Target: a maximum zone-centre phonon frequency without LO shift of 235 cm⁻¹, within 30 cm⁻¹. Candidates: 14 crystals that contain tin. Method: PBE+D3 in CP2K 2026.2, one candidate per run.

Earlier calculations give the volume per atom of each candidate:

| candidate | structure | volume per atom (Å³) |
|---|---|---|
| ZnSnN2 | R3m | 14.10 |
| Ca4SnAs | I4mm | 29.47 |
| SnSeS | P2/m | 25.10 |
| Sn6C5 | C2/m | 15.77 |
| ZnSnBr6 | R3 | 29.93 |
| SnSeS | P6_3mc | 25.23 |
| SnO2 | rutile | 12.63 |
| Sn2TeSeS2 | P3m1 | 26.32 |
| SnSiO4 | Cmmm | 10.21 |
| GeSn2Sb | Cm | 26.41 |
| SnO2 | R32 | 26.31 |
| SiSnC2 | P6_3mc | 13.31 |
| Cs2SnI6 | Fm-3m | 47.39 |
| Sn4SeS7 | P3m1 | 23.78 |

In earlier results for crystals that contain tin, a lower maximum zone-centre phonon frequency without LO shift mostly comes with a larger volume per atom. Candidates are chosen with this in mind.

The search begins with Sn2TeSeS2, which gives 298 cm⁻¹. This is too high, so a crystal with a larger volume per atom is next: Ca4SnAs, with 29.47 Å³. It gives 234 cm⁻¹. This crystal is the one sought, and the search stops.